What we set out to find was the share of O replaced by Se that brought the lattice parameter a of GeSnO4 (single layer) to 3.454 Å within 0.030 Å, using PET-MAD-S 1.6 calculations in UPET. Only the settings 0, 25, 62.5 and 87.5 % are admissible for the calculations.

We started at 25 % and got 3.127 Å. The value was below the target, but a single point did not show the direction, so we tried 62.5 % next and got 3.463 Å.

This was close enough to 3.454 Å, so no further runs were needed. For exactly 3.454 Å, interpolating between the runs gave a setting of about 61.5 %.